Target: a mean nearest-neighbour distance of 2.369 Å (tolerance 0.001 Å) for GaP (zinc blende), to be reached by adjusting the biaxial strain in the (001) plane. Method rSCAN, code GPAW 26.7.0. Calculations are limited to -1.5, -0.75, 0, +0.75 and +1.5 %.

The search begins at 0 %, which gives 2.372 Å.

Because stretching a crystal usually moves its atoms apart, a value that is too high calls for a move toward -1.5 %. That run gives 2.359 Å.

With the target between the values at -1.5 % and 0 %, the next setting is -0.75 %, which lies between the two. The result is 2.365 Å.

No setting meets the tolerance. -0.75 % and 0 % are neighbours and bracket the target of 2.369 Å, but neither result is close enough. The closest is 0 %, with 2.372 Å. Linear interpolation between the two reaches 2.369 Å at about -0.32 %.